Finding the strain along [001] under uniaxial stress at which Re2N3F3 (C2) has a desired volume per atom

The aim was to find the strain along [001] under uniaxial stress at which Re2N3F3 (C2) attained a volume per atom of 12.580 Å³ within 0.006 Å³. Calculations were performed with PBEsol in VASP 6.6.1. Only the settings -0.75, 0, +0.75 and +1.5 % were available for the calculations.

The search began at 0 %, which gave 12.623 Å³.
It is known that stretching a crystal usually gives it more volume. As the current value was too high, -0.75 % was tried next and yielded 12.580 Å³.
This value fell within the tolerance, so the search was concluded after two runs.